**Finding the strain along [110] under uniaxial stress at which InCuSe2 (I-42d) reaches a given volume per atom**

Which strain along [110] under uniaxial stress gives InCuSe2 (I-42d) a volume per atom of 24.454 Å³, to within 0.010 Å³? Calculations with PET-MAD-S 1.6 in UPET are used to find out. Consider only -1.6, -0.8, 0, +0.8 and +1.6 %, since runs at any other setting are not possible here.

At 0 %, the calculation yields 24.586 Å³.

The current result is too high. It is known that stretching a crystal usually gives it more volume. The search therefore moves to -1.6 %, which gives 24.450 Å³. The result is within the tolerance of the target value, so no further run is needed. The search took two runs.